The biaxial strain in the (001) plane is varied until the minimum direct gap of CdCu2GeSe4 (I-42m) lies within 0.002 eV of 0.900 eV. The minimum direct gap is obtained with HSE06 in VASP 6.6.1. Structure relaxation had been done separately with r2SCAN. Only the settings -2, -1, 0, +1 and +2 % are available for calculation.

The search starts at 0 %, which gives 0.856 eV. The value is too low. The direction is not yet known, so a further run is made at +1 %. It yields 0.784 eV. A linear estimate gives about -0.6 %. The nearest setting that can be used is -1 %. It gives 0.901 eV. The deviation from 0.900 eV is within the tolerance. In total, the search took three runs.